The question to be answered is at which biaxial strain in the (0001) plane the band gap of ZrHfSnS6 (P3m1) reaches 0.71 eV, within 0.01 eV. It is answered by calculations with PBE+D3(BJ) in GPAW 26.7.0. Only a limited set of settings is available for the calculations, namely -2, -1, 0, +1 and +2 %.

A starting value of 0.79 eV is obtained at 0 %. A value above the target is obtained, and a second point is needed to see the trend. At +2 %, the result is 0.81 eV.

As the last step led away from the target, the next run is placed on the other side, at −1 %, giving 0.76 eV. The target has been approached but not reached. Continuing in the same direction, −2 % is chosen, and 0.71 eV is obtained. This is within the tolerance, and the search is ended.